**Looking through crystals of space group R3 for a given band gap**

Among 13 crystals of space group R3, I searched for one with a band gap of 2.18 eV, to within 0.10 eV, calculating candidates one by one with PBE in CP2K 2026.2. The crystal structures were relaxed beforehand with PBEsol, not with the method used here. The candidates and their mean atomic masses, which are already known:

```
candidate    mean atomic mass (u)
Ni3WO6                       45.6
Sc3BiO6                      44.0
ScAlGaInSe6                  73.0
Zr3TeSe3S2                   78.0
Co3PdSi4                     49.4
ScAlGaInO6                   35.2
NaLiZrMoO6                   31.3
Ga3InO6                      42.0
Pt3TeO6                      80.9
LuGaO3                       58.5
Li2TaNbS6                    48.0
ScAlGaInS6                   44.9
Co3IrSi3Ge                   65.7
```

I rely on a trend seen in earlier results for crystals of space group R3: those with a higher mean atomic mass mostly have a smaller band gap.

The first candidate is Pt3TeO6, and its band gap comes out as 0.00 eV.

The value falls short, so the next candidate is Co3PdSi4, with the lower mean atomic mass of 49.4 u. I get 0.00 eV.

Too low, so I move to a lower mean atomic mass and pick ScAlGaInO6 (35.2 u). The result is 3.25 eV.

The last two results define a straight line that reaches the target at a mean atomic mass of about 39.9 u. Of the candidates not yet calculated, Ga3InO6 (42.0 u) is closest, and its result is 2.15 eV.

This crystal meets the target within the tolerance, and I stopped after four runs.